TiSiO4 (P2): search over share of Ti replaced by Zr for a target band gap

Target for TiSiO4 (P2): a band gap of 4.044 eV, within 0.040 eV. I change the share of Ti replaced by Zr and calculate each setting with PBE in GPAW 26.7.0. Runs are possible at 0, 33.3, 66.7 and 100 % and at no other setting.

Run 1 at 0 %: 3.907 eV.

My starting point was already at the end of the range, and the result there was too low. That leaves only one direction to go, so the next run was 33.3 %, which gave 4.037 eV. That matches 4.044 eV within tolerance. Done.